# Finding the pressure that gives Sr2HfTiO6 (P4/mmm) a chosen minimum direct gap

The minimum direct gap of Sr2HfTiO6 (P4/mmm) is to be brought to 3.66 eV, within 0.01 eV, by choosing the pressure. HSE06 calculations in VASP are used. Before the calculations, all structures were relaxed with r2SCAN. Calculations are available only at 0, 3, 6 and 12 GPa.

The search starts at 0 GPa. This gives 3.60 eV. A result that is too low at an extreme setting leaves settings on one side only. The search therefore continued with 3 GPa. This run gave 3.63 eV.

By a linear estimate, the target lies at about 6.0 GPa. The run is made at 6 GPa, the nearest possible setting. It yields 3.66 eV. The result lies within the tolerance. No further runs were needed.